Searching among crystals that contain zinc for a particular Debye temperature

Which of 12 crystals that contain zinc has a Debye temperature of 479 K, within 10 K? I calculated the Debye temperature with SevenNet-0 in SevenNet, one candidate at a time.

The table below lists the mean nearest-neighbour distance for every candidate, taken from earlier calculations.

| candidate | mean nearest-neighbour distance (Å) |
|---|---|
| Zn4SiSnO8 (C2/m) | 1.924 |
| Mg3ZnO4 (Pm-3m) | 2.139 |
| ZnSe (wurtzite) | 2.487 |
| Mg2Zn2CdO5 (Imm2) | 2.018 |
| HfZn3Al3 (R-3m) | 2.825 |
| Gd3ZnC (Pm-3m) | 2.670 |
| VZn3 (Cu3Au type) | 2.711 |
| Zr3HfNb2Zn6 (Cmm2) | 2.756 |
| ZnSnO3 (R32) | 2.057 |
| Ti2ZnNiO6 (R3) | 1.917 |
| ZnCd2TeSeS (Pmn2_1) | 2.574 |
| BaZn (CsCl type) | 3.567 |

Among crystals that contain zinc, earlier results suggest that a larger mean nearest-neighbour distance mostly goes with a lower Debye temperature. That gave me a way to choose.

I began with Mg3ZnO4 and got 675 K. Since the value is too high, I chose Zr3HfNb2Zn6, with a mean nearest-neighbour distance of 2.756 Å, which is larger. The result is 158 K. A straight line through the last two results puts the target at a mean nearest-neighbour distance of about 2.373 Å. Of the remaining candidates, ZnSe comes nearest (2.487 Å), and it gives 246 K. So the trail goes cold. The rule behind my search, read together with the values already in hand, points to a mean nearest-neighbour distance somewhere from 2.139 Å to 2.487 Å. None of the untried crystals has one there. Of everything I computed, Mg3ZnO4 came nearest, with 675 K.